## Matching a wanted density of states near the Fermi level among films that contain nitrogen

Using LDA in Quantum ESPRESSO 7.5, we calculate the density of states near the Fermi level of 10 films that contain nitrogen one by one until one reaches 0.86 states/eV per atom within 0.02 states/eV per atom. Known mean nearest-neighbour distance of the candidates, from earlier calculations:

<table>
<tr><th>candidate</th><th>crystal structure</th><th>film</th><th>mean nearest-neighbour distance (Å)</th></tr>
<tr><td>Cu2IN(100)</td><td>I-4m2</td><td>3.5 Å</td><td>1.92</td></tr>
<tr><td>HfMoCN(11-20)</td><td>P3m1</td><td>4.4 Å</td><td>2.06</td></tr>
<tr><td>Mo2N(10-11)</td><td>R-3m</td><td>9.8 Å</td><td>2.07</td></tr>
<tr><td>HfTi5N6(100)</td><td>C2/m</td><td>4.5 Å</td><td>1.99</td></tr>
<tr><td>WMoN2(100)</td><td>Pnnm</td><td>4.9 Å</td><td>2.06</td></tr>
<tr><td>ZrTiN(100)</td><td>Pmn2_1</td><td>4.7 Å</td><td>2.00</td></tr>
<tr><td>ZrN(10-10)</td><td>NiAs type</td><td>8.2 Å</td><td>2.21</td></tr>
<tr><td>ZrTi4N5(110)</td><td>I4/mmm</td><td>8.5 Å</td><td>2.02</td></tr>
<tr><td>Ti2N(001)</td><td>I4_1/amd</td><td>6.5 Å</td><td>2.02</td></tr>
<tr><td>TiWCN(11-20)</td><td>P3m1</td><td>8.6 Å</td><td>2.06</td></tr>
</table>

Earlier results for films that contain nitrogen show that those with a larger mean nearest-neighbour distance mostly have a lower density of states near the Fermi level. This guides the choice. The first calculation, for WMoN2(100), gives 0.45 states/eV per atom. This is too low, so next is a crystal with a smaller mean nearest-neighbour distance: Cu2IN(100), with 1.92 Å. It gives 0.86 states/eV per atom. With the target, 0.86 states/eV per atom, met, this is the crystal sought. The search ends after two runs.